We seek, among 12 crystals that contain carbon, one whose density is 8.45 g/cm³ within 0.40 g/cm³, calculating the density of one candidate at a time with PET-OMat-S in UPET.

Already available for all candidates is the mean atomic mass:

```
candidate           mean atomic mass (u)
Si2Ge2PbC (Cm)                        70
Nb4C3N (P-6m2)                        53
Ta2GaC (P6_3/mmc)                    111
BC2N (Pmm2)                           12
Ti4Ta2CN (P-3m1)                      72
Zr3CN2 (P-3m1)                        52
Si6GeC7 (I-4m2)                       23
Zr3CN2 (P-6m2)                        52
Re6GePbC2 (P4/mmm)                   142
SiC (I2_12_12_1)                      20
TaSiC2 (P6_3mc)                       58
HfTa3C4 (Pm-3m)                       96
```

Among crystals that contain carbon, a higher mean atomic mass has mostly gone with a higher density in earlier results. The choice of candidate follows this trend.

For Ta2GaC, the first candidate, the density is 12.74 g/cm³. Since the last result is too high, the next candidate has a lower mean atomic mass: Ti4Ta2CN, at 72 u, giving 8.47 g/cm³. This crystal is the one sought, and the search ends.